Here 13 crystals that contain nitrogen are screened for a Debye temperature of 585 K, with a tolerance of 20 K, by calculating one candidate after the other with PBEsol in the unnamed code.

For all candidates the mean atomic mass is known in advance, as shown in the following table.

| candidate | structure | mean atomic mass (u) |
|---|---|---|
| ZrTaNb2N4 | P3m1 | 64.25 |
| TiV2CN2 | P-6m2 | 31.63 |
| Zr2Mo3N5 | P-6m2 | 54.03 |
| HfNbMo2N4 | P3m1 | 64.92 |
| TaMoN2 | P6_3/mmc | 76.23 |
| AlIn3P3N | P3m1 | 59.80 |
| Ti2VCN2 | I4mm | 31.12 |
| Ti3AlN4 | R-3m | 28.33 |
| TiW2CN2 | Amm2 | 75.93 |
| WMo3N4 | P6_3mc | 65.96 |
| MgGePN | P3m1 | 35.48 |
| Ge5SnN8 | R-3m | 42.42 |
| ZrNb3N4 | Pmm2 | 53.25 |

Since earlier results for crystals that contain nitrogen show that a higher mean atomic mass mostly comes with a lower Debye temperature, that relation is used to decide which candidate to try.

For the first candidate, Ti2VCN2, the calculated Debye temperature is 952 K.

That is too high, so the next candidate should have a mean atomic mass that is higher: HfNbMo2N4, with 64.92 u. It gives 575 K.

This is the crystal we were looking for, so the search stops here.